## Finding the pressure that gives Cr5Te8 (P-3m1) the wanted maximum atomic spin moment

The aim here is to find the pressure at which the maximum atomic spin moment of Cr5Te8 (P-3m1) reaches 2.92 μB, within 0.01 μB. The calculations use PBE in Quantum ESPRESSO. The settings available for the runs were 0, 0.5, 1 and 2 GPa, and no others.

Our first run is at 0 GPa, and it comes out at 3.07 μB. With the first run at an extreme setting and its value too high, every remaining setting lies on one side of it. Of these, we take 0.5 GPa next, and it gives 3.02 μB. The direction was right, the step too small. At 2 GPa, further on, the result is 2.91 μB. With this result inside the tolerance, we can stop the search. Between the runs, an interpolation gives about 1.864 GPa for exactly 2.92 μB.